We ask at which biaxial strain in the (0001) plane the mean nearest-neighbour distance of Cr2PdRuP4 (P-3m1) reaches 2.3570 Å, within 0.0003 Å, and answer with PBE calculations in VASP. The answer has to come from a fixed set of settings, because runs are possible only at -2.4, -1.2, 0, +1.2 and +2.4 %.

At 0 %, our first run yields 2.3596 Å. So far the result is too high. We know that stretching a crystal usually moves its atoms apart. This points us to -1.2 %, and the run there gives 2.3570 Å. This is within the tolerance, so the search stops here.